Crystals of space group I2_12_12_1 screened by volume per atom

The aim was to find which of 13 crystals of space group I2_12_12_1 had a volume per atom of 28.1 Å³, within 0.3 Å³. The volume per atom was calculated for one candidate at a time with r2SCAN in GPAW. Known values of mean atomic mass for the candidates are listed below.

```
candidate,mean atomic mass (u)
CdPbAsP,106
InCuSeS,72
GaAgTeS,84
AlGaAsP,51
GaAgSeS,72
LaTiNO2,47
BePbTeC,89
InAgTeS,96
GeSeS,61
ZnSiBiSb,106
ZnSiSbAs,73
ZnSiAsP,50
HgSiSbAs,106
```

The choice of the next candidate was guided by earlier results for crystals of space group I2_12_12_1: in these, a higher mean atomic mass was mostly found together with a larger volume per atom. The search began with AlGaAsP, whose volume per atom came out as 21.7 Å³. The result was below the target, and the next candidate was chosen with a higher mean atomic mass. This was BePbTeC (89 u), which gave 24.1 Å³. Being too low, this pointed to a crystal with a higher mean atomic mass. The choice was CdPbAsP, with 106 u, and it gave 28.3 Å³. With this, the crystal matching 28.1 Å³ had been found, after three runs.